This section searches 11 lead-doped crystals for a change in volume per atom of 1.8 %, with a tolerance of 0.1 %. The calculations use PBE in VASP and proceed candidate by candidate. The table below lists the distance to the site's neighbours of each candidate, as known from earlier calculations.

```
candidate   crystal structure                      defect  mean distance to neighbours (Å)
GaIn5As4P2                 Pm  Pb-doped, cell of 24 atoms                           2.7596
LiVNiO4                  Cmcm  Pb-doped, cell of 28 atoms                           2.4004
CaBe2Ge2               P4/nmm  Pb-doped, cell of 30 atoms                           2.5763
TiAl                  WC type  Pb-doped, cell of 36 atoms                           2.9612
Li3PSe4                 I-42m  Pb-doped, cell of 32 atoms                           2.9301
CsAl3                   I-4m2  Pb-doped, cell of 24 atoms                           2.8278
GaNi                CsCl type  Pb-doped, cell of 32 atoms                           2.6798
GaN               zinc blende  Pb-doped, cell of 32 atoms                           2.2522
Tl2PdCl4               P4/mmm  Pb-doped, cell of 28 atoms                           3.0839
TaNb2CN2                 P3m1  Pb-doped, cell of 24 atoms                           2.4797
Rh2S3                    R-3c  Pb-doped, cell of 30 atoms                           2.7014
```

Among lead-doped crystals, a larger distance to the site's neighbours has in earlier results mostly gone together with a smaller change in volume per atom. The search draws on this tendency. The first candidate is Pb-doped LiVNiO4. Its change in volume per atom comes out as 8.0 %. The value lies above the target. A larger distance to the site's neighbours is called for, and Pb-doped TiAl, at 2.9612 Å, gives 1.8 %. With this result the target is met within the tolerance. This crystal is the answer, and the search took two runs.